This entry documents a search among 11 crystals that contain phosphorus for a longitudinal speed of sound of 5.44 km/s (tolerance 0.20 km/s), evaluating candidates individually with PET-OMAD-S in UPET 0.3.1. For reference, the mean nearest-neighbour distances of the candidates, taken from earlier calculations, are as follows.

```
candidate            mean nearest-neighbour distance (Å)
Al5GaIn6As2P10 (P1)                                 2.42
AlIn5As3P3 (Pm)                                     2.52
Al2In2SbAsP2 (Pm)                                   2.48
B3AsPN (P3m1)                                       1.80
AlBP2 (R3m)                                         2.07
B4PN3 (Cm)                                          1.62
LiZnPTeSe3 (P1)                                     2.33
NbAsP (Cm)                                          2.52
AlB3P4 (P3m1)                                       2.02
Si2BP (I-42d)                                       2.08
BaSrPI (R3m)                                        3.17
```

For crystals that contain phosphorus, earlier results indicate that mean nearest-neighbour distance and longitudinal speed of sound mostly move in opposite directions. Candidates with a larger mean nearest-neighbour distance are therefore expected to have a lower longitudinal speed of sound.

For AlIn5As3P3, the first crystal calculated, the longitudinal speed of sound is 4.51 km/s.

Since the result is below target, Al5GaIn6As2P10 is chosen for its smaller mean nearest-neighbour distance of 2.42 Å. It gives 5.34 km/s.

The result is close enough to 5.44 km/s, so this is the crystal that was looked for. The search took two runs.